The aim is to find the pressure that brings the lattice parameter a of Sn (hcp) to 3.3402 Å with a tolerance of 0.0050 Å. Calculations are carried out at the SevenNet-0 level in SevenNet. No settings other than 0, 1.5, 3 and 4.5 GPa were included in the calculations.

At 0 GPa, the first run returns 3.4072 Å.

The present value is too high. Because pressure usually shortens the lattice parameters, the appropriate next setting is 3 GPa, and this yields 3.3415 Å. As this matches 3.3402 Å within the tolerance, the procedure is complete after two runs.